Calculations with PBEsol in VASP 6.6.1 were made to find at which share of Te replaced by Se the electron affinity of Bi3SbTe6 (single layer) would come to 5.029 eV, with a tolerance of 0.030 eV. No settings other than 0, 33.3, 50, 83.3 and 100 % could be used for the runs.

The first run, at 0 %, gave 4.445 eV. The opening run sat at the limit of the available settings and fell short of the target. With every remaining setting lying on one side, 50 % followed and gave 4.890 eV. Moving further in the same direction, to 100 %, gave 5.098 eV, since the last step had not gone far enough. A straight line through the last two runs reached the target at about 83 %. The nearest available setting was 83.3 %, which gave 5.010 eV. It fell within the tolerance, so the search stopped at this point.